The aim is a crystal with a density of 2.626 g/cm³, within 0.060 g/cm³, chosen from 11 crystals that contain sodium. Candidates are calculated one by one with PBEsol+D3 in GPAW 26.7.0. I already know the mean atomic mass of all candidates. Here it is:

```
candidate  structure  mean atomic mass (u)
Na2SiO3       Cmc2_1                  20.3
Na2GeO3       Cmc2_1                  27.8
CsNa2As      Heusler                  63.5
CsNa2Bi      Heusler                  97.0
CsNa2Sb      Heusler                  75.2
CsNa2P       Heusler                  52.5
Na3SbS4        I-43m                  39.9
NaBeSb      P6_3/mmc                  51.3
Na3AsS4        I-43m                  34.0
NaClF2          R-3m                  24.1
Na3PS4         I-43m                  28.5
```

Among crystals that contain sodium, a higher mean atomic mass has mostly gone with a higher density in earlier results, so I let that steer the search.

For CsNa2As, the first candidate, I find 3.804 g/cm³.

Since the value lies above the target, I choose a crystal with a lower mean atomic mass. This is Na2GeO3 (27.8 u), which gives 3.351 g/cm³.

That is too high, so I turn to a crystal with a lower mean atomic mass: Na2SiO3, at 20.3 u. It gives 2.652 g/cm³.

This is close enough to the target of 2.626 g/cm³, so I stop here with this crystal after three runs.